The goal is a transverse speed of sound of 2.223 km/s, within 0.100 km/s, among 14 crystals of space group P4/mmm. We calculate candidates one by one with PBEsol in the unnamed plane-wave code. Previous calculations supply the mean nearest-neighbour distance for all candidates. We list them here.

| candidate | mean nearest-neighbour distance (Å) |
|---|---|
| Al4CuRh5 | 2.54 |
| Li5MoAs2N | 2.21 |
| BaNaTi2O6 | 2.12 |
| Cu2PtW | 2.66 |
| CoRu | 2.55 |
| TaNbW2 | 2.78 |
| Sc2TaNbRu4 | 2.72 |
| Ca3ZnO4 | 2.21 |
| HfTiC2 | 2.23 |
| TiGa2Ag | 2.77 |
| Li5HfAs2N | 2.23 |
| Ta3W | 2.81 |
| Al3Cu2Ru | 2.55 |
| Ti2CuRh | 2.63 |

For crystals of space group P4/mmm, earlier results link a larger mean nearest-neighbour distance to a lower transverse speed of sound in most cases, and we pick candidates accordingly.

1. First comes BaNaTi2O6, with a result of 4.516 km/s.
2. We need a lower result, so we take TiGa2Ag, with a larger mean nearest-neighbour distance of 2.77 Å. The calculation gives 2.672 km/s.
3. Since the value is too high, we try Ta3W, which has a larger mean nearest-neighbour distance (2.81 Å). It gives 2.037 km/s.
4. This is too low, so we move to a crystal with a smaller mean nearest-neighbour distance: TaNbW2, with 2.78 Å. It gives 2.280 km/s.

So this crystal is the one we look for, found after four runs.